Here we search for a density of states near the Fermi level of 0.781 states/eV per atom, within 0.030 states/eV per atom, among 11 crystals that contain ruthenium. Candidates are calculated one at a time with r2SCAN+rVV10 in VASP 6.6.1. The structures used here come from an earlier relaxation with r2SCAN. The following table gives the known mean atomic mass for each candidate.

| candidate | mean atomic mass (u) |
|---|---|
| Ru2Mo (C2/m) | 99.36 |
| Ba2ZrRuO6 (P4/mmm) | 56.29 |
| RuMoSi (half-Heusler) | 75.03 |
| Ni2Ir3RuSi3 (P3m1) | 97.71 |
| PtRu (P4/mmm) | 148.07 |
| Al4CuRu (I422) | 45.42 |
| TaCo3Ru3Mo (P-4m2) | 94.61 |
| AlRu7 (P-6m2) | 91.81 |
| Al4CoPtRu2 (Cmmm) | 70.51 |
| Co5RuW2 (Amm2) | 95.43 |
| RhRu5 (C2/m) | 101.38 |

To choose the next candidate, we use a trend seen in earlier results for crystals that contain ruthenium: those with a higher mean atomic mass mostly have a higher density of states near the Fermi level.

First we calculate TaCo3Ru3Mo and obtain 0.844 states/eV per atom.

That is too high, so the next candidate should have a lower mean atomic mass: AlRu7, with 91.81 u. It gives 0.759 states/eV per atom.

This is within the tolerance, so this crystal is the one we were looking for.